Which of 9 crystals of space group P1 has a formation energy of -2.9837 eV/atom, within 0.1000 eV/atom? The formation energy is calculated for one candidate at a time with PBE in CP2K. The following table gives the volume per atom of the candidates, taken from earlier calculations.

| candidate | volume per atom (Å³) |
|---|---|
| SiO2 | 17.40 |
| AlGa2In3Sb6 | 33.40 |
| PtPb3P2 | 26.43 |
| HfSn3TeSe2S5 | 26.65 |
| AlGa5Sb2As4 | 25.97 |
| Zr2HfTiO8 | 11.53 |
| TaNbP2 | 15.98 |
| GeSnTeSe | 29.97 |
| SiGeSn2O8 | 19.75 |

The choice is guided by earlier results for crystals of space group P1. In these, the crystals with a larger volume per atom mostly also have a higher formation energy.

The first calculation is for HfSn3TeSe2S5 and gives -0.5445 eV/atom. This is too high, so the next candidate should have a smaller volume per atom. We take Zr2HfTiO8, whose volume per atom is 11.53 Å³. It gives -3.3580 eV/atom. Linear estimate from the last two results: volume per atom about 13.54 Å³. The nearest remaining candidate, TaNbP2 at 15.98 Å³, gives -1.0264 eV/atom. The search stops after three runs without a result. According to the results so far and the guiding rule, the volume per atom of the wanted crystal should lie between 11.53 Å³ and 15.98 Å³. No candidate left untried lies within this interval. The closest value came from Zr2HfTiO8: -3.3580 eV/atom.